Target band gap 2.461 eV, tolerance 0.200 eV, among 10 crystals that contain germanium. Calculations one candidate at a time, mBJ in VASP 6.6.1. The crystal structures were relaxed beforehand with PBEsol. Each candidate's mean atomic mass is already available:

```
candidate   structure  mean atomic mass (u)
Mg2GeO4        spinel                  26.5
GeSn3O8          Pmmm                  46.4
GeBi2Te4        I-4m2                 143.0
Ge2SiN4        spinel                  32.8
SiGeSn6O16       Immm                  44.5
SiGePb2O8        Cmm2                  53.6
Ge3Sb4          I-43d                 100.7
SiGePb2O8          P3                  53.6
SiGe3O8            P2                  31.2
Ge2SiN4           R3m                  32.8
```

For crystals that contain germanium, mean atomic mass and band gap have mostly moved in opposite directions in earlier results: a higher mean atomic mass, a smaller band gap. Candidates are picked accordingly.

The first candidate, GeBi2Te4, gives 0.000 eV. A lower mean atomic mass should raise the result. Candidate Ge3Sb4 (100.7 u) gives 0.000 eV. Since the value is below the target, GeSn3O8 follows, with its lower mean atomic mass of 46.4 u. It gives 2.421 eV. The target was 2.461 eV, and this crystal meets it. Search stopped after three runs.